**Finding the biaxial strain in the (001) plane that gives AlBAs2 (Cm) a chosen volume per atom**

This section searches for the biaxial strain in the (001) plane that gives AlBAs2 (Cm) a volume per atom of 19.75 Å³, within 0.02 Å³, using PET-MAD-S 1.6 in UPET. Only the settings 0, +0.5, +1 and +1.5 % can be used for runs.

A first run at 0 % yields 19.36 Å³. The current value is too low. Since stretching a crystal usually gives it more volume, the next setting has to lie on the side that corrects this, which is +0.5 %. It gives 19.49 Å³. A linear estimate based on the last two runs points to about +1.50 %. At +1.5 %, the closest setting available, we obtain 19.74 Å³. This meets the target within the tolerance, and the search is complete after three runs.